Question: at which strain along the line at right angles to a shortest lattice vector under uniaxial stress does the maximum zone-centre phonon frequency without LO shift of Sn3PbO4 (single layer) reach 556.9 cm⁻¹, within 1.0 cm⁻¹? Calculations with PET-MAD-S 1.6 in UPET answer it. Runs are available only at -1.6, -0.8, 0, +0.8 and +1.6 %.

Run 1 at 0 % gives 544.1 cm⁻¹. The value is below the target. With one run the direction is not known, so the second run is at −1.6 %. Result: 556.8 cm⁻¹. This is within the tolerance. The search ends.